The aim here is to find the strain along [0001] under uniaxial stress at which LuYO3 (P3m1) attains a minimum direct gap of 4.822 eV, to within 0.006 eV. The answer comes from calculations with r2SCAN, run in GPAW. Within this study, a crystal can be computed at 0, +0.8, +1.6 and +2.4 % only.

The first run, at +0.8 %, gives 4.862 eV. Too high, then, though one run cannot tell which way to adjust. A second run at +2.4 % produces 4.804 eV. On a linear estimate from the last two runs, the target lies near +1.90 %. The nearest setting on offer is +1.6 %, with a result of 4.832 eV. This search finds no suitable setting. The results for the neighbouring settings +1.6 % and +2.4 % enclose 4.822 eV, though neither comes within the tolerance. The nearer result belongs to +1.6 %, at 4.832 eV, and a linear interpolation between the pair meets the target at about +1.89 %.

Taken together, the runs described above are set out in the table that follows, in chronological order.

```
strain (%)  minimum direct gap (eV)
0.8                           4.862
2.4                           4.804
1.6                           4.832
```